Calculations with LDA in Quantum ESPRESSO 7.5, made for one candidate at a time, are to find which of 10 crystals of space group P6_3mc has a formation energy of 0.4598 eV/atom, within 0.0600 eV/atom.

The mean nearest-neighbour distance of every candidate is known from previous calculations and is collected in the following table.

```json
[
  {"candidate": "Na2SeO", "mean nearest-neighbour distance (Å)": 2.2457},
  {"candidate": "TiGeC2", "mean nearest-neighbour distance (Å)": 1.9823},
  {"candidate": "K2SeO", "mean nearest-neighbour distance (Å)": 2.3405},
  {"candidate": "HfSiC2", "mean nearest-neighbour distance (Å)": 1.9311},
  {"candidate": "MoTeS", "mean nearest-neighbour distance (Å)": 2.4985},
  {"candidate": "ZrSiC2", "mean nearest-neighbour distance (Å)": 1.9368},
  {"candidate": "OsBC", "mean nearest-neighbour distance (Å)": 1.7964},
  {"candidate": "Li2SeO", "mean nearest-neighbour distance (Å)": 2.1007},
  {"candidate": "GeC", "mean nearest-neighbour distance (Å)": 1.9594},
  {"candidate": "ReTeS", "mean nearest-neighbour distance (Å)": 2.4821}
]
```

Since earlier results for crystals of space group P6_3mc mostly pair a larger mean nearest-neighbour distance with a lower formation energy, the candidates are chosen accordingly.

First, ReTeS is calculated. Its formation energy comes out as -0.1183 eV/atom.

Too low a result calls for a smaller mean nearest-neighbour distance. The choice falls on Na2SeO, whose mean nearest-neighbour distance is 2.2457 Å, and it gives -0.9788 eV/atom.

The result for Na2SeO moved away from the target, against the rule of thumb, so the mean nearest-neighbour distance is not all that counts. The search goes on. Since the value is too low, OsBC is chosen next for its smaller mean nearest-neighbour distance of 1.7964 Å. It yields 0.4922 eV/atom.

With this result the search is complete after three runs, and this crystal is the one sought.